Among 13 crystals of space group Fmmm, we are looking for one whose density is 4.415 g/cm³, to within 0.600 g/cm³. Each candidate is calculated in turn with r2SCAN in the unnamed plane-wave code. For every candidate, the mean atomic mass is known in advance and listed below.

```
candidate  mean atomic mass (u)
In                       114.82
Ti                        47.87
Hf                       178.49
Sb                       121.76
S                         32.06
Pd                       106.42
Se                        78.97
W                        183.84
Re                       186.21
Mg                        24.30
Tl                       204.38
Cu                        63.55
Sc                        44.96
```

For crystals of space group Fmmm, earlier results point to a simple trend: the mean atomic mass and the density tend to rise together, so a higher mean atomic mass mostly means a higher density. That trend guides our choice.

The search opens with Tl, whose calculated density is 10.872 g/cm³. Too high. The next candidate should have a lower mean atomic mass, so we pick Sb, with 121.76 u, and get 7.514 g/cm³. Joining the last two results with a straight line points to a mean atomic mass of about 45.51 u. Among the remaining crystals, Sc is closest with 44.96 u. It yields 2.949 g/cm³. Drawing a straight line through the last two results, we expect the target near a mean atomic mass of 69.62 u. The closest remaining candidate is Cu, at 63.55 u, which gives 8.768 g/cm³. A linear estimate from the last two results suggests a mean atomic mass of roughly 49.64 u. Ti, with 47.87 u, is the nearest candidate left, and its result is 4.301 g/cm³. This crystal matches the target of 4.415 g/cm³, so the search ends after five runs.